For AlIr (CsCl type), the question is which share of Al replaced by Pb gives a lattice parameter a of 3.007 Å, with a tolerance of 0.003 Å. The runs use r2SCAN in VASP. Calculations are available only at 0, 3.12, 6.25 and 12.5 %.

At 12.5 %, the first calculation gives 3.050 Å. The search began at the end of the range of settings, where the result came out too high. This leaves settings on one side only. With 6.25 % the calculation gives 3.023 Å.

On a straight line through the last two runs, the target falls at roughly 2.5 %. The next run is therefore at 3.12 %, which gives 3.008 Å. This meets the target of 3.007 Å within the tolerance, which ends the search.

For reference, the runs are summarized below in the order in which they were performed.

| share replaced (%) | a (Å) |
|---|---|
| 12.5 | 3.050 |
| 6.25 | 3.023 |
| 3.12 | 3.008 |